We searched for the strain along [0001] under uniaxial stress at which the mean nearest-neighbour distance of BaTiO3 (R3m) equals 2.0526 Å to within 0.0008 Å. All runs used PBE as implemented in SIESTA. Runs can be performed at -3, -1.5, 0, +1.5 and +3 %, and at no other setting.

At −3 %, the first calculation gave 2.0681 Å. Starting at the limit of the range, the first run gave too high a value. The remaining settings all lie on one side of it. Of these, 0 % comes next. Its run gives 2.0612 Å. A straight line through the last two runs reaches the target at about +3.7 %. The nearest available setting is +3 %, which gave 2.0529 Å. This lies within the tolerance of the target value. No further runs are needed.

The runs described in this section are listed below in the order of execution.

```
strain (%)  mean nearest-neighbour distance (Å)
−3                                       2.0681
0                                        2.0612
3                                        2.0529
```